Band gap of BaPb2As2O8 (P1) as a function of biaxial strain in the (010) plane

We search for the biaxial strain in the (010) plane that brings the band gap of BaPb2As2O8 (P1) to 3.323 eV ± 0.003 eV, using RPBE in GPAW. The calculations start from structures that had already been relaxed with PBEsol. Calculations are available only at -2, -1, 0, +1 and +2 %.

A first calculation at 0 % returns 3.345 eV. The value is too high, but a single point gives no direction. At +1 % the result is 3.329 eV. The last step helped but fell short. The run at +2 %, further along, gives 3.321 eV. That matches the target of 3.323 eV within the tolerance, and the search stops here. Exactly 3.323 eV would lie at about +1.75 %, interpolated between the runs.